For Fe (bcc), the thickness of a film with (001) faces is sought at which the work function comes to 3.884 eV within 0.002 eV. The runs use PBE in GPAW. Calculations are available only at the following settings: 4.2, 9.9, 15.6 and 21.2 Å.

At 15.6 Å, the first run yields 3.889 eV.

This is too high, and one run does not show which way to go. A second run at 4.2 Å gives 3.808 eV.

The target lies between the results at 4.2 Å and 15.6 Å, so the next run is at 9.9 Å. It gives 3.885 eV.

The target of 3.884 eV is thus met within the tolerance, and the search stops here.